In this protocol the biaxial strain in the (001) plane is varied until the in-plane stress of FeNi2Pt3 (P2/m), calculated with PET-OMat-S in UPET 0.3.1, matches −7.85 GPa within 0.50 GPa. Only the settings -1.6, -0.8, +0.8 and +1.6 % are admissible in the runs, which means that the search proceeds over these values alone.

The search opens with a run at +0.8 %, which gives 0.23 GPa. As the current result is too high and more stretching needs more tensile stress, the search continues on the side this indicates, with −1.6 %. That run gives −7.51 GPa. The result therefore agrees with the target of −7.85 GPa within the tolerance, and no further runs are needed.